# The share of Pd replaced by Co required for a given maximum atomic spin moment of Pd (fcc)

The aim is to establish the share of Pd replaced by Co for which the maximum atomic spin moment of Pd (fcc) lies within 0.02 μB of 1.85 μB. To this end, runs at several settings were made with rSCAN in VASP. Calculations can be performed only at the following settings: 25, 50, 75 and 100 %.

At 25 %, the starting point, the result is 2.24 μB. The search began at a setting at the edge of the range, where the value proved too high. This leaves settings on a single side, of which 75 % comes next. Its result is 2.00 μB. The previous step was in the correct direction but insufficient. Continuing to 100 % gives 1.86 μB. This result agrees with the target of 1.85 μB within the tolerance, and the search ends after three runs.